The question addressed here was at which biaxial strain in its plane the film height of TeI (single layer) would equal 4.642 Å to within 0.008 Å. It was answered with PET-MAD-S 1.6 calculations in UPET. The grid of settings comprised -1.5, -0.75, 0, +0.75 and +1.5 % only.

At 0 %, the initial calculation yielded 4.603 Å.
A second run was needed to determine the direction, because the value was too low. At −1.5 % it gave 4.687 Å.
From the last two points, a linear estimate put the target at roughly −0.70 %. The closest setting, −0.75 %, was used next and gave 4.644 Å.
This agreed with the target of 4.642 Å within the tolerance, and no more runs were needed after three runs.

Each calculation reported in this section appears in the table below, in the order in which it was run.

| strain (%) | height (Å) |
|---|---|
| 0 | 4.603 |
| −1.5 | 4.687 |
| −0.75 | 4.644 |